Finding a target c-axis phonon-limited resistivity at 300 K among crystals that contain tantalum

Using PBEsol in the unnamed code, we calculate the c-axis phonon-limited resistivity at 300 K of candidates from a set of 12 crystals that contain tantalum, one at a time, until one lies within 1.0 μΩ cm of 14.8 μΩ cm.

Here are the Drude plasma energies of the candidates, all from earlier calculations.

```
candidate         Drude plasma energy (eV)
TiTaW2 (P4/mmm)                        8.0
HfTa2C3 (I4/mmm)                       6.8
TaWC (R3m)                             5.6
TaW (P4/mmm)                           7.0
TaWN (P3m1)                            7.3
Ta3VC2 (P3m1)                          2.6
TiTaGe2 (R-3m)                         4.2
HfTaVN3 (P-6)                          3.2
Ta2Mo3 (I4/mmm)                        7.2
TaMo2 (I4/mmm)                         7.2
Hf2TaC2N (P3m1)                        5.5
Ta2C (CdI2 type)                       3.6
```

We can use a trend from earlier results here. For crystals that contain tantalum, those with a higher Drude plasma energy mostly have a lower c-axis phonon-limited resistivity at 300 K.

Our first candidate, Ta2Mo3, gives a c-axis phonon-limited resistivity at 300 K of 6.0 μΩ cm. Too low. We pick TaWC, whose Drude plasma energy is lower at 5.6 eV, and obtain 20.1 μΩ cm. Drawing a straight line through the last two points, we expect the target near a Drude plasma energy of 6.2 eV. We pick HfTa2C3 (6.8 eV), the nearest remaining, and get 14.7 μΩ cm. This is the one we were looking for, found after three runs.